For SiO2 (P3_221), the question is which biaxial strain in the (0001) plane gives a minimum optical phonon frequency of 136.78 cm⁻¹, with a tolerance of 0.70 cm⁻¹. The runs use PET-OMAD-S+D3(BJ) in UPET. Calculations are available only at -2, -1, 0, +1 and +2 %.

The first run, at 0 %, gives 126.53 cm⁻¹.

Too low so far. A second run at -1 % is needed to see which way to go, and it gives 132.03 cm⁻¹.

A linear estimate from the two latest runs gives about -1.9 %. Running at -2 %, the closest available setting, yields 136.55 cm⁻¹.

This meets the target of 136.78 cm⁻¹ within the tolerance, which ends the search.

Each of the runs described so far appears in the table below, in the order in which it was carried out.

```
strain (%)  min. optical phonon at Γ (cm⁻¹)
0                                    126.53
-1                                   132.03
-2                                   136.55
```